# The ionisation energy of films with (11-20) faces: a screening study

Calculations with HSE06@PBE in GPAW are made one candidate at a time to find which of 13 films with (11-20) faces has an ionisation energy of 4.957 eV, within 0.100 eV. The crystal structures had been relaxed beforehand with PBEsol.

For each candidate, the band gap from previous calculations is given in the table below.

```
candidate          crystal structure             film  band gap (eV)
BN(11-20)                   wurtzite            5.1 Å          5.434
Al2GaAsP2(11-20)                P3m1            3.9 Å          2.726
La2SeO2(11-20)                 P-3m1            6.1 Å          3.046
MgSiN2(11-20)                    R3m            9.2 Å          2.877
GaAlSb2(11-20)                   R3m           13.0 Å          1.086
MgGeN2(11-20)                   R-3m            8.9 Å          1.773
SnC(11-20)                  wurtzite  7.1 Å, H-capped          3.497
LiSbTe2(11-20)                 P-3m1            4.3 Å          1.436
MgCdTe2(11-20)                  P3m1            6.9 Å          2.925
MgO2(11-20)                     R-3m            6.3 Å          4.416
BeO(11-20)                  wurtzite           10.8 Å          7.649
AlBAsN(11-20)                    R3m            8.1 Å          1.337
ZnCd2Te2Se(11-20)               P3m1            6.6 Å          2.253
```

In earlier results for films with (11-20) faces, the ionisation energy is mostly higher when the band gap is larger. This relation is used to select the next candidate.

For ZnCd2Te2Se(11-20), the first candidate, the ionisation energy comes out as 5.811 eV.

The value lies above the target, so GaAlSb2(11-20), whose band gap is smaller at 1.086 eV, is calculated next. It gives 4.919 eV.

This crystal therefore meets the criterion, and the search stops after two runs.